At which share of S replaced by Se does the lattice parameter b of CuAg2C3S3N3 (Cm) reach 12.2708 Å, to within 0.0300 Å? Calculations with r2SCAN in the unnamed plane-wave code are used to find out. The choice of settings is limited to 0, 33.3, 66.7 and 100 %, and no further values can be calculated.

A first calculation at 100 % yields 12.9442 Å.

With the first setting already at the limit of the range and its result too high, every remaining candidate lies on one side. Next in line is 33.3 %, with a result of 12.4307 Å.

A straight line through the last two runs reaches the target at about 13 %. The nearest available setting is 0 %, which gives 12.2640 Å.

This meets the target. The setting sought is 0 %, where the value is 12.2640 Å, and three runs were needed to find it.